We searched 11 bismuth-doped crystals for a change in volume per atom of 2.74 % within 0.20 %, running r2SCAN in VASP on one candidate at a time. Earlier calculations had given the distance to the site's neighbours for every candidate, as listed below.

```
candidate,crystal structure,defect,mean distance to neighbours (Å)
Si5Ge2C3,Cm,"Bi-doped, cell of 30 atoms",2.385
Si5Sn,P3m1,"Bi-doped, cell of 24 atoms",2.644
Si3Sn,P3m1,"Bi-doped, cell of 36 atoms",2.659
HfSn3S8,R-3m,"Bi-doped, cell of 24 atoms",2.720
WSnO5,C2,"Bi-doped, cell of 28 atoms",2.211
ZnHgSeS,P3m1,"Bi-doped, cell of 36 atoms",2.795
Si3Ge3N8,C2,"Bi-doped, cell of 28 atoms",2.170
Sc5Pb3,P6_3/mcm,"Bi-doped, cell of 32 atoms",3.211
Ti2Sn,P6_3/mmc,"Bi-doped, cell of 36 atoms",2.964
Si4GeSn2C5,Pm,"Bi-doped, cell of 24 atoms",2.562
YZrHCl,R3m,"Bi-doped, cell of 28 atoms",3.046
```

Among bismuth-doped crystals, earlier results had shown that the change in volume per atom was mostly smaller where the distance to the site's neighbours was larger. We used this to pick candidates.

First, Bi-doped Si4GeSn2C5 was calculated and gave 1.97 %.

To bring the value up, we picked Bi-doped Si5Ge2C3, with a smaller distance to the site's neighbours of 2.385 Å, and obtained 2.52 %.

The linear estimate pointed to a distance to the site's neighbours of about 2.314 Å. Among the remaining candidates, Bi-doped WSnO5 was nearest with 2.211 Å, and it gave 2.67 %.

This crystal was the one sought, which ended the search.